Finding the strain along [11-20] under uniaxial stress that gives CdS (wurtzite) the wanted band gap

The question is at which strain along [11-20] under uniaxial stress the band gap of CdS (wurtzite) comes to 2.375 eV, within 0.007 eV. It is settled by GLLB-SC calculations run in GPAW 26.7.0. Relaxation was done separately, with PBEsol, ahead of these calculations. The settings open to us are limited to -2.4, -1.6, -0.8 and 0 %.

Starting at 0 %: 2.464 eV. Result too high at the extreme setting used first. Only one side is left to try, starting with -1.6 %: 2.398 eV.

Following a straight line through the last two runs, about -2.16 % should hit the target. At -2.4 %, the nearest setting available, the result is 2.361 eV. No setting meets the target of 2.375 eV. The results of -2.4 % and -1.6 %, neighbouring settings, lie on either side of it, but neither is within the tolerance. Closest is -2.4 %, with 2.361 eV. A straight line between the two results reaches 2.375 eV at about -2.10 %.